Selecting crystals that contain aluminium by minimum direct gap

Among 12 crystals that contain aluminium, the target is a minimum direct gap of 1.16 eV to within 0.05 eV. Calculations use vdW-DF-C09 in SIESTA and treat one candidate at a time. For each candidate, the mean nearest-neighbour distance is known from earlier calculations:

```json
[
  {"candidate": "Al2SbP (P3m1)", "mean nearest-neighbour distance (Å)": 2.4682},
  {"candidate": "AlGa4P5 (R3m)", "mean nearest-neighbour distance (Å)": 2.3773},
  {"candidate": "Zn2Al2S5 (P-3m1)", "mean nearest-neighbour distance (Å)": 2.4261},
  {"candidate": "AlCuS2 (P6_3/mmc)", "mean nearest-neighbour distance (Å)": 2.2174},
  {"candidate": "AlIn2AsP2 (I-4m2)", "mean nearest-neighbour distance (Å)": 2.4998},
  {"candidate": "AlBP2 (P-6m2)", "mean nearest-neighbour distance (Å)": 2.1198},
  {"candidate": "Al4Te2SeS (P3m1)", "mean nearest-neighbour distance (Å)": 2.5418},
  {"candidate": "InAlN2 (P3m1)", "mean nearest-neighbour distance (Å)": 1.9666},
  {"candidate": "AlH3 (R-3c)", "mean nearest-neighbour distance (Å)": 1.7463},
  {"candidate": "Al4SbAs3 (Amm2)", "mean nearest-neighbour distance (Å)": 2.4998},
  {"candidate": "ScAlCu2O4 (P2/m)", "mean nearest-neighbour distance (Å)": 1.8839},
  {"candidate": "Al7InAs3P5 (Cm)", "mean nearest-neighbour distance (Å)": 2.4108}
]
```

Earlier results show a trend for crystals that contain aluminium. Those whose mean nearest-neighbour distance is larger mostly have a smaller minimum direct gap, and this guides the selection. The search begins with ScAlCu2O4, which gives 2.18 eV. That is too high, so a crystal with a larger mean nearest-neighbour distance comes next: AlGa4P5, with a mean nearest-neighbour distance of 2.3773 Å. It gives 1.69 eV. The result exceeds the target. Moving to a larger mean nearest-neighbour distance, we take Al4Te2SeS (2.5418 Å), which gives 1.13 eV. This value matches the target of 1.16 eV within the tolerance, so the search ends with this crystal.